## Search among crystals of space group R3 for a specified band gap

This search concerns 11 crystals of space group R3, of which one with a band gap within 0.20 eV of 6.14 eV is to be found. Each candidate is evaluated separately in VASP 6.6.1 with HSE06. The crystal structures used here had previously been relaxed with PBE.

The mean atomic mass of each candidate is already known and is listed below.

| candidate | mean atomic mass (u) |
|---|---|
| La2RuBiO6 | 68.39 |
| Mg2ZrHfS6 | 51.07 |
| BaSc2SnO6 | 44.19 |
| Mg2SiGeO6 | 24.53 |
| Li2GeTeO6 | 31.01 |
| TiCu2WO6 | 45.48 |
| Lu2ScAlO6 | 51.79 |
| ScMn2BiO6 | 45.98 |
| GaCuSn2O6 | 46.67 |
| KNiP3O9 | 23.91 |
| Sc4Al2GaInO12 | 30.52 |

Earlier results for crystals of space group R3 show that those with a higher mean atomic mass mostly have a smaller band gap. This is used to guide the choice of candidates.

A first calculation for GaCuSn2O6 gave a band gap of 0.00 eV. Being below the target, the result points to a lower mean atomic mass. For KNiP3O9 (mean atomic mass 23.91 u), the calculation gave 6.12 eV. This crystal reproduces 6.14 eV within the tolerance and is therefore the one that was looked for.